The objective is to find, among 16 crystals that contain arsenic, a crystal whose minimum direct gap is 2.88 eV within 0.10 eV. Each candidate is calculated separately with MS2 in GPAW. The crystal structures used here had previously been relaxed with PBEsol.

Each candidate is listed below together with its known mean atomic mass.

\begin{tabular}{lrr}
\hline
candidate & structure & mean atomic mass (u) \\
\hline
InCuAsCl & R3m & 72.2 \\
CdAs2O6 & P-31m & 39.8 \\
In2AsP & Pm & 83.9 \\
GaAlAs2 & R3m & 61.6 \\
Al3SbAsP & P3m1 & 51.4 \\
CaZnAsI & Pmm2 & 76.8 \\
GaAlAs2 & P3m1 & 61.6 \\
Al2SbAs & P3m1 & 62.7 \\
Al4SbAsP2 & Pmm2 & 45.8 \\
GaAs & zinc blende & 72.3 \\
In3AsP2 & P3m1 & 80.2 \\
BAs & zinc blende & 42.9 \\
Ga5InAs3P3 & Pm & 65.1 \\
Li2AuAsS4 & P-42m & 51.8 \\
InAuAsCl & R3m & 105.5 \\
Ga2AsP & R3m & 61.3 \\
\hline
\end{tabular}

The selection relies on a trend seen in earlier results for crystals that contain arsenic: those with a higher mean atomic mass mostly have a smaller minimum direct gap. The search begins with CaZnAsI. Its minimum direct gap is calculated as 1.74 eV. To raise the result, the next crystal has a lower mean atomic mass: Li2AuAsS4, at 51.8 u. Its calculation gives 0.84 eV. Contrary to the rule of thumb, the result for Li2AuAsS4 is further from the target than before. This shows that the mean atomic mass is not all that matters, and the search goes on. Since the result falls short of the target, the next candidate should have a lower mean atomic mass. This is CdAs2O6 (39.8 u), which gives 2.88 eV. The search is therefore complete, with this crystal as the result after three runs.